For BiSbTe2Se (R3m), the strain along [0001] under uniaxial stress is sought at which the uniaxial stress equals 0.410 GPa within a tolerance of 0.080 GPa. The calculations are done with PBE+D3(BJ) in Quantum ESPRESSO. A run may be performed at each of the settings -2.4, -1.2, +1.2 and +2.4 %, but at no other setting.

A first run is made at +2.4 %. It gives 0.771 GPa.

With the value too high, the choice of the next setting follows from physics: more stretching needs more tensile stress. The run at −1.2 % gives −0.450 GPa.

Taking the last two runs and assuming a straight line, the target is expected near +1.3 %. The nearest possible setting is +1.2 %, and it gives 0.409 GPa.

This is within the tolerance, and the search ends here.

For reference, all runs are collected in the following table in the sequence in which they were made.

| strain (%) | uniaxial stress (GPa) |
|---|---|
| 2.4 | 0.771 |
| −1.2 | −0.450 |
| 1.2 | 0.409 |